Goal: find which of 11 crystals of three elements comes to a longitudinal speed of sound of 5.76 km/s, within 0.10 km/s. I ran GFN1-xTB in tblite 0.8.0, one candidate after another. For each candidate the mean atomic mass is already known and given here.

| candidate | mean atomic mass (u) |
|---|---|
| Si4PbC5 (Cm) | 38.0 |
| Si6Ge7Sn (R3) | 56.8 |
| Al3AsP2 (P-4m2) | 36.3 |
| In6P5N (P31m) | 71.5 |
| Si5PbN8 (Pm) | 32.8 |
| In4AsP3 (P-43m) | 78.4 |
| Ga2InAs3 (Imm2) | 79.8 |
| Si6Ge5Sn (P31m) | 54.2 |
| AlInP2 (P-4m2) | 50.9 |
| Ti5MoC6 (C2/m) | 33.9 |
| Al2AsP (Pmmm) | 40.0 |

Among crystals of three elements, a higher mean atomic mass has mostly gone with a lower longitudinal speed of sound in earlier results, so I let that guide which candidate to try. First candidate: In4AsP3, with 4.38 km/s. Below the target, so I went to a lower mean atomic mass. Si6Ge7Sn (56.8 u) gives 5.61 km/s. The linear estimate from the last two points gives a mean atomic mass of about 54.2 u. Of the remaining crystals, Si6Ge5Sn comes closest at 54.2 u, with 5.74 km/s. That matches the target of 5.76 km/s within the tolerance, so this crystal is the one, found after three runs.